We're looking among 13 crystals of four elements for one with an effective electron mass of 0.18 mₑ, give or take 0.04 mₑ. Each candidate is calculated with TPSS in VASP, one after the other. The structures weren't relaxed again. They had been relaxed with r2SCAN before. Each candidate's band gap is already known from earlier calculations, and the table shows them.

```
candidate    structure  band gap (eV)
Cd3TeSeS          Imm2          0.696
HfCd4SnO8         P2/m          1.055
AlIn5WO12           P1          2.415
Si2GeSnO8         Imm2          2.922
MgSiAs2O8         Amm2          2.447
Cd2SnPb2Se5        R3m          0.347
YScAl4N6            Cm          2.542
CsHgAs3O6           R3          1.690
ZrAl2PbO6          R32          2.158
TiSiSnO6            P1          3.667
Mg4SiGeO8         P3m1          4.242
ZrSnPb2O6       P4/mmm          2.395
MgSiSb2O8         Amm2          1.229
```

We can lean on what is known for crystals of four elements. There, those with a larger band gap have mostly shown a larger effective electron mass, and this guides the choice.

Let's begin with MgSiAs2O8. Its effective electron mass is 0.40 mₑ.

The result is above the target, so we pick a crystal with a smaller band gap, namely ZrAl2PbO6 at 2.158 eV, and get 1.34 mₑ.

Against what the rule of thumb suggests, ZrAl2PbO6 takes us further from the target, which shows the band gap isn't the whole story. Since that's too high, we look for a smaller band gap. For Cd2SnPb2Se5 the band gap is 0.347 eV, and the result is 0.17 mₑ.

That meets the target of 0.18 mₑ within the tolerance, so this crystal is the answer. The search took three runs.